This section looks for a minimum direct gap of 1.387 eV, within 0.040 eV, among 15 crystals that contain tungsten. We compute the minimum direct gap of each candidate separately, with rev-vdW-DF2 in Quantum ESPRESSO. Before these calculations, the structures were relaxed with a different method, PBE+D3(BJ).

For all candidates, the mean atomic mass is known in advance. It is given below.

| candidate | mean atomic mass (u) |
|---|---|
| WMoS4 (P-6m2) | 68 |
| WMoSe2S2 (R3m) | 84 |
| W2Mo2Se7S (P3m1) | 95 |
| WSeS (R3m) | 98 |
| WMoSe4 (P-6m2) | 99 |
| WTeSe (P6_3mc) | 130 |
| W3MoS8 (Imm2) | 75 |
| WS2 (P6_3/mmc) | 83 |
| W3MoSe8 (Pmm2) | 107 |
| W3MoS8 (P-6m2) | 75 |
| W3MoTe2Se6 (P3m1) | 115 |
| W2Mo2SeS7 (Cm) | 72 |
| W3MoTe8 (Pmm2) | 139 |
| W2SeS3 (Pm) | 90 |
| W2TeS3 (Imm2) | 99 |

Among crystals that contain tungsten, earlier results link a higher mean atomic mass to a smaller minimum direct gap in most cases. This guides the search. The search begins with WMoS4, which gives a minimum direct gap of 1.554 eV. The result is too high. We turn to a higher mean atomic mass and choose W3MoS8 (Imm2) (75 u). It yields 1.514 eV. From the last two results, a linear estimate gives a mean atomic mass of about 97 u. Among the remaining crystals, WSeS is nearest, at 98 u. The calculation gives 1.814 eV. This result goes the wrong way. By the rule of thumb, WSeS should have come closer. Clearly the mean atomic mass is not the only factor. The search continues. Since the result is too high, WTeSe comes next. Its mean atomic mass of 130 u is higher. The calculation gives 1.381 eV. The crystal matches the target within the tolerance. The search ends.